Problem: find a crystal among 10 films that contain barium with an ionisation energy of 0.975 eV, within 0.200 eV. Method: calculate the ionisation energy with PBE in SIESTA 5.4.2, candidate by candidate.

For each candidate the band gap is already known from earlier calculations:

```
candidate,crystal structure,film,band gap (eV)
BaI2(001),Pnma,10.8 Å,4.44
BaAgO2(001),–,"9 Å, Ba at the surface",0.73
Ba2LaNbO6(010),C2/m,12.3 Å,2.90
BaCl2(010),Pnma,4.7 Å,6.07
Ba2YTaO6(110),Fm-3m,12.0 Å,2.71
BaTe(110),rock salt,19.7 Å,1.87
Ba2LaTaO6(010),C2/m,9.1 Å,2.27
BaSiN2(001),Cmce,7.7 Å,1.91
Ba2Ge(010),Pnma,10.9 Å,0.29
BaAg2S2(11-20),P-3m1,8.8 Å,1.26
```

For films that contain barium, earlier results show that band gap and ionisation energy mostly rise together: a larger band gap usually means a higher ionisation energy. The choice follows from this.

The first candidate is Ba2LaTaO6(010), with an ionisation energy of 4.657 eV. Too high. A smaller band gap should help, so the next candidate is Ba2Ge(010), with a band gap of 0.29 eV. It gives 0.965 eV. This is the crystal we were looking for, so the search ends here.